# Matching a wanted electron affinity among films that contain germanium

We have 12 films that contain germanium and want one with an electron affinity of 2.390 eV, allowing 0.100 eV. Calculations with WC in GPAW 26.7.0 are made for one candidate at a time. We did not relax the structures with the same method: that step had already been done with PBEsol.

We start from values of band gap that were already calculated for every candidate:

| candidate | crystal structure | film | band gap (eV) |
|---|---|---|---|
| Ge3TeSeS(11-20) | P3m1 | 7.9 Å | 0.76 |
| SiGe(110) | zinc blende | 3.9 Å, H-capped | 2.20 |
| Ge4Cl(111) | – | 13 Å, H-capped, Cl at the surface | 0.21 |
| Ge2PbSe3(001) | – | 9 Å, Ge at the surface | 0.61 |
| HfGeO4(100) | I-4m2 | 7.7 Å | 2.75 |
| Ge4F(111) | – | 13 Å, H-capped, F at the surface | 0.19 |
| GeSnO4(010) | Cmmm | 6.6 Å | 1.28 |
| SiGeN2O(100) | P2_1 | 9.6 Å | 2.96 |
| Ge4H(111) | – | 13 Å, H-capped, H at the surface | 0.35 |
| SnGeSiC(11-20) | P3m1 | 7.4 Å | 0.26 |
| Si2GeN4(010) | P2_1/m | 4.4 Å | 0.68 |
| Li2GeO3(100) | Cmc2_1 | 14.4 Å | 3.69 |

A useful guide comes from earlier results for films that contain germanium. Those with a larger band gap mostly have a smaller electron affinity, so we pick candidates with this in mind. The first candidate is Ge4Cl(111), and its electron affinity comes out as 5.307 eV. Since we are above the target, we choose a crystal with a larger band gap. SiGeN2O(100), at 2.96 eV, gives 3.718 eV. This is too high, so we turn to a crystal with a larger band gap: Li2GeO3(100), whose band gap is 3.69 eV. It gives 2.352 eV. This crystal meets the requirement, which completes the search.